The target was a surface energy of 1.262 J/m², within 0.050 J/m², among 11 films with (11-20) faces. Each candidate was calculated separately with PET-OMat-S in UPET.

Earlier calculations had already given the mean nearest-neighbour distance of every candidate. These values were as follows.

| candidate | crystal structure | film | mean nearest-neighbour distance (Å) |
|---|---|---|---|
| Cu3Ag2BrCl4(11-20) | R3m | 5.9 Å | 2.32 |
| MgTiIn2N4(11-20) | P-6m2 | 8.8 Å | 2.03 |
| Pb5TeSe4(11-20) | R-3m | 4.4 Å | 2.88 |
| ScAlN2(11-20) | R3m | 4.8 Å | 1.90 |
| Ga4InSb5(11-20) | R3m | 8.8 Å | 2.70 |
| Mg4SiGe(11-20) | R-3m | 6.8 Å | 2.72 |
| MgCd2SeS2(11-20) | P3m1 | 6.3 Å | 2.48 |
| AlGaInN3(11-20) | P3m1 | 9.9 Å | 1.93 |
| Al6CoCu2Ag(11-20) | P3m1 | 8.3 Å | 2.45 |
| Cd5TeSeS3(11-20) | R3m | 6.4 Å | 2.57 |
| InBP2(11-20) | R3m | 5.5 Å | 2.08 |

Since earlier results for films with (11-20) faces had mostly paired a larger mean nearest-neighbour distance with a lower surface energy, this relation was used to pick the next candidate.

AlGaInN3(11-20) was calculated first and gave 1.399 J/m². The value lay above the target. MgTiIn2N4(11-20), with a larger mean nearest-neighbour distance of 2.03 Å, was calculated next and gave 1.229 J/m². This crystal was the one sought, and no further candidates were examined.